Which strain along [010] under uniaxial stress brings the density of Ti4IrW3Si8 (Pm) to 8.491 g/cm³, give or take 0.006 g/cm³? The answer comes from PBEsol calculations in VASP. At present, the runs are limited to 0, +1, +2 and +3 %.

First, at +3 %: 8.438 g/cm³. So far the result is too low, and stretching a crystal usually lowers its density. This points to +2 % as the next setting. It gives 8.472 g/cm³.

Drawing a straight line through the last two results puts the target near +1.4 %. The closest setting on offer, +1 %, gives 8.503 g/cm³. Between +1 % and +2 %, two neighbouring settings, the results bracket 8.491 g/cm³, but neither is within the tolerance. +1 % is the nearer of the pair and gives 8.503 g/cm³. Drawing a straight line between the two results suggests that the target would be reached at about +1.4 %.